Here we search 12 crystals that contain molybdenum for one with a density of 7.011 g/cm³, accepting a deviation of 0.300 g/cm³. The calculations, made one candidate at a time, use PET-OMat-S in UPET. We already know the mean atomic mass of all candidates. It is listed below.

```
candidate,mean atomic mass (u)
Ta2Co9Mo (R-3m),82.35
NbWMo2 (Cmm2),117.16
TiAl4Mo (F222),41.96
V3Al2Mo3 (Pmm2),61.83
Co3Mo3Si2Ge2 (Pm),66.61
MoAs (I4_1md),85.44
CsFeMoP2 (I-4m2),69.33
Ta2Mo3CN4 (P3m1),71.78
TiAlCoMo (Pmmm),57.43
Hf2TiMoC4 (C2/m),68.61
ZrHfMo2N4 (C2),64.71
CrMoN2 (P6_3/mmc),43.99
```

Among crystals that contain molybdenum, a higher mean atomic mass has mostly gone together with a higher density in earlier results. This helps us decide which candidate to try next. We begin with Co3Mo3Si2Ge2. Its density comes out as 7.824 g/cm³. We are above the target, so we look for a lower mean atomic mass. The choice falls on V3Al2Mo3, with 61.83 u, which gives 6.979 g/cm³. This is the crystal we were looking for, and the search ends here after two runs.